We look for a band gap of 5.75 eV, within 0.20 eV, among 12 crystals of space group P4/nmm. The band gap is calculated with G0W0@PBE in ABINIT 10.8.3, one candidate at a time. The crystal structures were relaxed beforehand with a different method, PBE+D3(BJ). For each candidate we already know the mean atomic mass. The table lists it.

| candidate | mean atomic mass (u) |
|---|---|
| AgI | 117.39 |
| SrHBr | 56.18 |
| SrHCl | 41.36 |
| SrHI | 71.84 |
| NaHO | 13.33 |
| LiHO | 7.98 |
| CaHBr | 40.33 |
| BiIO | 117.29 |
| BiBrO | 101.63 |
| YIO | 77.27 |
| LaIO | 93.94 |
| BiClO | 86.81 |

Earlier results give us a rule of thumb for crystals of space group P4/nmm. When the mean atomic mass is higher, the band gap is mostly smaller. This guides which candidate we try.

Our first calculation is for SrHCl. It gives 6.14 eV. We are above the target. So we look for a higher mean atomic mass. SrHBr, at 56.18 u, gives 5.63 eV. It meets the target within the tolerance. We have found our crystal.